I want to find which of 14 crystals that contain antimony has a volume per atom of 14.23 Å³, within 0.80 Å³. I calculate the volume per atom for one candidate at a time with PBE in VASP. The mean atomic mass is already known for every candidate and is listed below.

```
candidate            mean atomic mass (u)
GaSb3As4 (R3m)                       91.8
AlGa6InSb8 (F-43m)                   95.9
Al4Sb2AsP (Pm)                       57.2
TaBi2SbO8 (Pmmm)                     70.7
Ti5Co4Sb4 (R3m)                      74.0
GaCu3Ag3Sb (R3m)                     88.2
Al2In2SbAs2N (Pmm2)                  71.2
Al4In4Sb4As3P (R3m)                  81.9
Al6Sb3As2P (Cm)                      59.0
AlGaBiSb (Pmm2)                     106.9
AlGa5SbN5 (Cm)                       47.3
InBiSb2Te4Se2 (Pm)                  123.6
Al2In3Sb5 (Imm2)                    100.7
Ba2AlSbO6 (P4/mmm)                   51.9
```

Previous results for crystals that contain antimony link a higher mean atomic mass with a larger volume per atom in most cases, and I choose the next candidate with that in mind. For Al2In2SbAs2N, the first candidate, the result is 23.56 Å³. To bring the value down I chose AlGa5SbN5, whose mean atomic mass of 47.3 u is lower. Its result is 14.49 Å³. Close enough to 14.23 Å³. This is the one.